Adjusting biaxial strain in the (100) plane to reach a given maximum zone-centre phonon frequency without LO shift in LiAgBrCl (P4/mmm)

For LiAgBrCl (P4/mmm), the biaxial strain in the (100) plane giving a maximum zone-centre phonon frequency without LO shift of 171.23 cm⁻¹, within 2.00 cm⁻¹, is located through PBE calculations in VASP. The answer must come from runs at -2.4, -1.2, 0, +1.2 and +2.4 %, since these are the only settings that can be computed.

A first calculation at +1.2 % yields 143.09 cm⁻¹.

This is too low, and one run does not show which direction raises it. A second run at 0 % gives 151.65 cm⁻¹.

From a straight line through the last two points, the target lies near -2.7 %. At -2.4 %, the nearest setting, the result is 171.48 cm⁻¹.

With this result inside the tolerance, the search ends. It took three runs.